Crystals that contain nitrogen screened by effective electron mass

The question is which of 10 crystals that contain nitrogen reaches an effective electron mass of 0.321 mₑ to within 0.010 mₑ. Candidates are calculated one after another with PBE+D3 in CP2K. Geometries were taken from a prior relaxation with PBE. Earlier calculations give the following values of minimum direct gap for the candidates.

| candidate | structure | minimum direct gap (eV) |
|---|---|---|
| AlGa3In2N6 | P3m1 | 0.498 |
| Mg3N2O8 | P2_1/c | 4.993 |
| Ge3Sn3N8 | R3 | 0.579 |
| Zn2GeSnN4 | Pc | 0.828 |
| B2PN | P-4m2 | 0.520 |
| Al2InN3 | Cm | 1.826 |
| Ge2SiN4 | R3m | 1.873 |
| Si3GeSn2N8 | Pm | 1.984 |
| Ge2SnN4 | P2_1/m | 0.981 |
| Si3Ge3N8 | Imm2 | 2.054 |

Earlier results for crystals that contain nitrogen show that those with a larger minimum direct gap mostly have a larger effective electron mass. This guides the choice of candidates.

The first candidate is Ge3Sn3N8, and its effective electron mass comes out at 0.144 mₑ. Since the value lies below the target, Si3Ge3N8 is chosen for its larger minimum direct gap of 2.054 eV. Its result is 0.365 mₑ. On a linear estimate the target corresponds to a minimum direct gap of about 1.760 eV. Among those left, Al2InN3 lies closest with 1.826 eV. Its result is 0.221 mₑ. Below target. Next: Si3GeSn2N8, larger minimum direct gap (1.984 eV). Result: 0.323 mₑ. This is the crystal that was sought, and the search ends.